This search uses PBEsol in VASP 6.6.1 to calculate the isotopically pure lattice thermal conductivity at 300 K of 11 crystals of space group Cm, one at a time, until one comes to 11 W/(m K) within 1 W/(m K). The table below shows each candidate's Debye temperature, as found in earlier calculations.

| candidate | elastic Debye temperature (K) |
|---|---|
| Al2GaP2N | 549.50 |
| AlIn2SbAs2 | 249.82 |
| Al2InBiP2 | 292.66 |
| AlIn2BiAs2 | 217.92 |
| AlGa2P2N | 499.93 |
| Al2GaSb2As | 295.66 |
| Al2GaSb2P | 317.55 |
| Al2GaAsP2 | 437.11 |
| ZnGaAgSe3 | 228.64 |
| Al2InAsP2 | 378.37 |
| AlGa2AsP2 | 412.98 |

Among crystals of space group Cm, a higher Debye temperature has mostly gone with a higher isotopically pure lattice thermal conductivity at 300 K in earlier results. That is used here to pick candidates.

We start with ZnGaAgSe3. Its isotopically pure lattice thermal conductivity at 300 K comes out at 3 W/(m K). That is too low, so a crystal with a higher Debye temperature is next: Al2GaSb2P, whose Debye temperature is 317.55 K. It gives 22 W/(m K). Joining the last two results with a straight line suggests a Debye temperature near 266.08 K. Among those left, AlIn2SbAs2 is nearest with 249.82 K. It comes out at 11 W/(m K). That is a match, which ends the search after three runs.